The task here is to find the share of Cr replaced by Al that brings the density of ZnCr2S4 (spinel) to 3.896 g/cm³, with a tolerance of 0.040 g/cm³. The answer comes from calculations with PET-OMat-S using UPET. Calculations are available only at the following settings: 0, 25, 50, 75 and 100 %.

We start at 100 % and obtain 3.207 g/cm³. Since the first run already sat at one end of the range of settings and its value was too low, the remaining candidates all lie on one side of it. Of these, 50 % comes next, and it gives 3.565 g/cm³. If we draw a straight line through the last two results, it meets the target near 4 %. We run at 0 %, the closest setting available, and obtain 3.911 g/cm³. This lies close enough to the target, and we stop here.